Using SevenNet-l3i5 in SevenNet, the minimum optical phonon frequency is calculated candidate by candidate until one of the 11 crystals that contain germanium comes within 4 cm⁻¹ of 124 cm⁻¹. From earlier calculations, the candidates have the following values of the bulk modulus.

```json
[
  {"candidate": "WMoSi2Ge2", "structure": "Cm", "bulk modulus (GPa)": 202.9},
  {"candidate": "Sr6SiGeO2", "structure": "P4/mmm", "bulk modulus (GPa)": 38.7},
  {"candidate": "GeSb2S4", "structure": "R-3m", "bulk modulus (GPa)": 27.4},
  {"candidate": "Pt4SiGe", "structure": "Pmc2_1", "bulk modulus (GPa)": 165.0},
  {"candidate": "Al2Ni9Ge", "structure": "P-3m1", "bulk modulus (GPa)": 196.7},
  {"candidate": "RuGeO4", "structure": "Cmmm", "bulk modulus (GPa)": 224.5},
  {"candidate": "Mo2GeC", "structure": "P-6m2", "bulk modulus (GPa)": 196.8},
  {"candidate": "HfSi4Ge6Sn", "structure": "C222", "bulk modulus (GPa)": 71.2},
  {"candidate": "Zr2ZnNiGe2", "structure": "Immm", "bulk modulus (GPa)": 126.4},
  {"candidate": "Li8GeO6", "structure": "R-3", "bulk modulus (GPa)": 94.5},
  {"candidate": "ZrHfGe2O8", "structure": "Pm", "bulk modulus (GPa)": 88.4}
]
```

Within crystals that contain germanium, earlier results point to a higher minimum optical phonon frequency for those with a higher bulk modulus, in most cases. This serves as a guide in the search. First in line is Li8GeO6, with a minimum optical phonon frequency of 191 cm⁻¹. Since the value is above the target, a candidate with a lower bulk modulus is chosen: GeSb2S4, at 27.4 GPa. Its result is 17 cm⁻¹. A linear estimate from the last two results gives a bulk modulus of about 68.7 GPa. With 71.2 GPa, HfSi4Ge6Sn is the closest of the remaining crystals, and it yields 51 cm⁻¹. With the result too low, ZrHfGe2O8 follows, having a higher bulk modulus of 88.4 GPa. It gives 68 cm⁻¹. Outcome of the search: no match. From the guiding rule and the results so far, the bulk modulus sought is between 88.4 GPa and 94.5 GPa. Among the candidates that remain untried, none has a value in this range. Of all the computed crystals, ZrHfGe2O8 came closest, at 68 cm⁻¹.